Calculations with PBEsol in VASP are used to find the biaxial strain in the (0001) plane at which LaLuO3 (P3m1) has a density of 8.28 g/cm³. A deviation of up to 0.01 g/cm³ is accepted. The available settings are -2, -1, 0, +1 and +2 %, and no others can be run.

A first run at 0 % gives 8.41 g/cm³.

The current result is too high, and stretching a crystal usually lowers its density. The search therefore continues with +2 %, which gives 8.28 g/cm³. That lies within the tolerance around the target of 8.28 g/cm³. The search stops here.